### Finding the pressure that gives HfAlPd2 (Heusler) the wanted bulk modulus

For HfAlPd2 (Heusler), the bulk modulus should come to 209.7 GPa, within 4.0 GPa, and the task is to find the pressure that does this. Calculations are made with PBEsol in VASP. For reference, the settings that can be run are 0, 4, 8 and 16 GPa. Values in between cannot be computed directly.

The run at 0 GPa comes out at 174.2 GPa.

Only one direction is open now. The first run used the setting at the edge of the range and fell short, so the next run uses 4 GPa. Its result is 192.3 GPa.

A straight line through the last two runs reaches the target at about 7.8 GPa. The nearest available setting is 8 GPa, which gives 210.1 GPa.

The run at 8 GPa, with 210.1 GPa, meets the target. Three runs were needed.